### Strain normal to the plane of CaMgSi2O6 (C2/c) as a function of biaxial strain in the (001) plane

Search over biaxial strain in the (001) plane for CaMgSi2O6 (C2/c). Goal: strain normal to the plane = −0.721 % within 0.080 %. Runs: PBEsol, VASP. Runs are available only at -2, -1, +1 and +2 %.

Run 1, at +1 %: −0.389 %.

Value so far is too high. Since a crystal that is stretched in a plane usually gets thinner across it, the next setting is +2 %, which gives −0.713 %.

The result is close enough to −0.721 %. Search ends.